The goal is a Young's modulus of 155.7 GPa, within 10.0 GPa, found among 9 crystals that contain titanium. The Young's modulus of each candidate is calculated in turn with PET-OMat-S in UPET.

Here is the volume per atom of each candidate, from earlier calculations.

| candidate | structure | volume per atom (Å³) |
|---|---|---|
| ZrTi3Re8 | P3m1 | 16.7 |
| Ti3W3C5 | Cm | 11.1 |
| TiAlIrRu | P4mm | 14.2 |
| HfTi2CN2 | P3m1 | 10.6 |
| Ti2AlMo | Heusler | 16.0 |
| Ti6VC2N5 | R3m | 9.7 |
| Ti2VMoSi8 | P4/mmm | 13.8 |
| Ti4MoCN4 | R3m | 9.8 |
| Li2ZrTi | Imma | 20.3 |

The choice is guided by earlier results for crystals that contain titanium. There, crystals with a larger volume per atom mostly had a lower Young's modulus. The first candidate is Ti3W3C5. Its Young's modulus comes out at 356.4 GPa. Since the result is too high, we turn to ZrTi3Re8, which has a larger volume per atom (16.7 Å³). It gives 156.3 GPa. That matches 155.7 GPa within the tolerance, so this is our crystal.